### Selecting from crystals of space group P2 by effective hole mass

We search 9 crystals of space group P2 for one with an effective hole mass of 2.219 mₑ to within 0.050 mₑ, running PBE calculations in VASP 6.6.1 one candidate at a time.

Earlier work has given us the band gap for all candidates, shown in the following table.

```
candidate	band gap (eV)
ZrHfGe2Se8	0.6
CdHgTeS	0.4
LaYTaNbO8	3.5
CdW2SnO8	1.5
YSc2AlN4	0.7
LuYTaNbO8	3.6
ZrHfGe2S8	1.2
SiSnSe4	0.9
WSiGeS6	0.4
```

For crystals of space group P2, earlier results suggest a simple guide: a larger band gap usually comes with a larger effective hole mass.

We start with YSc2AlN4, whose effective hole mass comes out as 0.859 mₑ.

Since the result is below the target, we pick a crystal with a larger band gap, namely LaYTaNbO8 (3.5 eV). It gives 2.232 mₑ.

That matches the target of 2.219 mₑ, so this is the crystal we were looking for, found after two runs.